At which biaxial strain in its plane does the mean nearest-neighbour distance of LaBr2 (single layer) reach 3.073 Å, within 0.002 Å? You answer this with PBE calculations in VASP 6.6.1. You can run the calculation only at 0, +1, +2 and +4 %.

A first calculation at 0 % gives 3.058 Å. The current value is too low. From physics we know that stretching a crystal usually moves its atoms apart, so +1 % is the sensible next choice. It yields 3.065 Å. Drawing a straight line through the last two results puts the target near +2.1 %. The run at +2 %, the nearest setting, gives 3.073 Å. This lies within the tolerance, so the search stops.